# Tuning the minimum direct gap of SiN2 (Pa-3) by thickness of a film with (110) faces

Task: find the thickness of a film with (110) faces at which SiN2 (Pa-3) has a minimum direct gap of 0.924 eV (tolerance 0.030 eV). Method: WC, in GPAW 26.7.0. The geometries used here come from a relaxation with HSE06. Runs can be made only at 4.7, 6.3, 7.9 and 9.4 Å.

Run 1 (6.3 Å): 0.783 eV.

The result falls short of the target. To find the direction, a second run is made at 4.7 Å, giving 0.441 eV.

Away from the target, so the direction is reversed. Run at 7.9 Å: 0.827 eV.

Since the last step did not go far enough, the next run is further on, at 9.4 Å. Result: 0.945 eV.

That meets the target: 9.4 Å, with 0.945 eV, after four runs.